## A target mean nearest-neighbour distance among crystals that contain titanium

The aim is to find, among 14 crystals that contain titanium, one whose mean nearest-neighbour distance comes to 1.79 Å, within 0.03 Å. I ran SevenNet-0 in SevenNet 0.13.0 for one candidate at a time.

For all candidates the mean atomic mass was known beforehand, as listed here.

```json
[
  {"candidate": "BaSrZrTiO6 (F-43m)", "mean atomic mass (u)": 46},
  {"candidate": "TiInO3 (R3c)", "mean atomic mass (u)": 42},
  {"candidate": "TiTaSi4 (Amm2)", "mean atomic mass (u)": 57},
  {"candidate": "Ca2TiSbO6 (P4/mmm)", "mean atomic mass (u)": 35},
  {"candidate": "TiTaSn2O6 (Fm-3m)", "mean atomic mass (u)": 56},
  {"candidate": "Ca2TiBiO6 (Fm-3m)", "mean atomic mass (u)": 43},
  {"candidate": "TiV3O8 (Pmm2)", "mean atomic mass (u)": 27},
  {"candidate": "TiSnPb2S6 (Pmm2)", "mean atomic mass (u)": 77},
  {"candidate": "TiFeCoPt (P4mm)", "mean atomic mass (u)": 89},
  {"candidate": "TiSi3O8 (Immm)", "mean atomic mass (u)": 22},
  {"candidate": "BaCaTi2O6 (P4mm)", "mean atomic mass (u)": 37},
  {"candidate": "HfTi2VO8 (C2/m)", "mean atomic mass (u)": 38},
  {"candidate": "Hf2TiSiO8 (I-4m2)", "mean atomic mass (u)": 47},
  {"candidate": "Mg2HfTiO6 (Pmm2)", "mean atomic mass (u)": 37}
]
```

I chose candidates using a trend from earlier results for crystals that contain titanium. Within this group, a higher mean atomic mass is mostly accompanied by a larger mean nearest-neighbour distance.

The search began with TiTaSn2O6, which gave a mean nearest-neighbour distance of 2.17 Å. The result was above the target, so the next run was TiV3O8, with its lower mean atomic mass of 27 u. It gave 1.91 Å. Since the result was too high, the next candidate needed a lower mean atomic mass. I chose TiSi3O8, with 22 u, and got 1.80 Å. The value is close enough to 1.79 Å, so this crystal is the one I wanted, found after three runs.